At which pressure does the lattice parameter c of HfMoN2 (P-6m2) reach 5.761 Å, within 0.004 Å? Calculations with r2SCAN in GPAW 26.7.0 answer this. The available settings are limited to 0, 5, 10 and 15 GPa.

At 0 GPa the result is 5.814 Å.

The value so far is too high. Since pressure usually shortens the lattice parameters, the next run uses 10 GPa, which gives 5.763 Å. The result is within the tolerance, and the search stops.